How to search crystals of space group I-4 that contain oxygen for a target minimum direct gap

We have 8 crystals of space group I-4 that contain oxygen, and we want to find one with a minimum direct gap of 2.6 eV, within 0.1 eV. The minimum direct gap is calculated with rSCAN in VASP 6.6.1, one candidate at a time. For each candidate, the mean atomic mass is already available. The table below lists it.

```json
[
  {"candidate": "SiGeO4", "mean atomic mass (u)": 27.45},
  {"candidate": "SnSiO4", "mean atomic mass (u)": 35.13},
  {"candidate": "BNO4", "mean atomic mass (u)": 14.80},
  {"candidate": "BAsO4", "mean atomic mass (u)": 24.95},
  {"candidate": "TiSiO4", "mean atomic mass (u)": 23.32},
  {"candidate": "BPO4", "mean atomic mass (u)": 17.63},
  {"candidate": "SiPbO4", "mean atomic mass (u)": 49.88},
  {"candidate": "BSbO4", "mean atomic mass (u)": 32.76}
]
```

When we choose among the candidates, a pattern from earlier results helps. In crystals of space group I-4 that contain oxygen, those with a higher mean atomic mass mostly have a smaller minimum direct gap. To begin, we calculate TiSiO4 and obtain a minimum direct gap of 4.7 eV. To bring the value down, a crystal with a higher mean atomic mass is needed. SnSiO4, with a mean atomic mass of 35.13 u, gives 4.2 eV. The result is above the target. Moving to a higher mean atomic mass leads to SiPbO4, whose mean atomic mass is 49.88 u. The calculation gives 2.6 eV. We can stop here: this crystal meets the target of 2.6 eV.